# The biaxial strain in the (0001) plane at which Te (P3_121) reaches a given in-plane stress

Task: find the biaxial strain in the (0001) plane at which Te (P3_121) has an in-plane stress of 0.8 GPa, within 0.1 GPa. The runs use PBE+D4 in CP2K. The available settings are -2, -1, +1 and +2 %, and no others.

At -2 %, the first run gives -1.0 GPa. The current value is too low. Physics tells us that more stretching needs more tensile stress. This points to +1 %, which gives 0.4 GPa. Draw a straight line through the last two results. It meets the target near +1.9 %. So the next run is at +2 %, which gives 0.8 GPa. The result is close enough to 0.8 GPa. The search ends after three runs.